**The strain along [11-20] under uniaxial stress at which LiNbO3 (R3c) reaches the wanted mean nearest-neighbour distance**

The question was which strain along [11-20] under uniaxial stress brings the mean nearest-neighbour distance of LiNbO3 (R3c) to 1.920 Å, give or take 0.001 Å. I answered it with PBE runs in CP2K. We can only run it at -1.5, -1, -0.5 and 0 %.

First I tried 0 %. The result was 1.927 Å.

So far the value is too high. Since stretching a crystal usually moves its atoms apart, the next setting should be −1 %. It gives 1.920 Å. This lies within the tolerance of the target. The search took two runs.